### Finding the pressure that gives LaAl3Au (I4mm) a chosen minimum optical phonon frequency

Which pressure gives LaAl3Au (I4mm) a minimum optical phonon frequency of 74.0 cm⁻¹? A result within 0.4 cm⁻¹ counts as a hit. Runs are made with MACE-MPA-0 in MACE. Only a fixed set of settings is available. These are 0, 1.5, 3 and 6 GPa.

The first setting tried is 0 GPa. It yields 70.4 cm⁻¹.

The first run sits at one end of the available settings. Its value is too low. Settings on one side remain to be tried. Next comes 3 GPa, with a result of 74.1 cm⁻¹.

This result matches 74.0 cm⁻¹ within the tolerance. So the search is complete.